Reaching a target density in CsO (Immm) by varying the share of Cs replaced by Rb

Goal: a density of 3.80 g/cm³ for CsO (Immm), within 0.04 g/cm³, by choosing the share of Cs replaced by Rb. Method: PBE+D3(BJ), run in the unnamed plane-wave code. Runs are available only at 0, 16.7, 50, 83.3 and 100 %.

The starting point is 0 %. There the value is 4.68 g/cm³. The first run used an extreme setting. Its value is too high. Only settings on one side remain. The next run uses 50 %. It gives 4.26 g/cm³. The last step helped but fell short. Going on to 100 % gives 3.78 g/cm³. This falls within the tolerance. No further runs are needed. Interpolation gives about 97.9 % as the setting for exactly 3.80 g/cm³.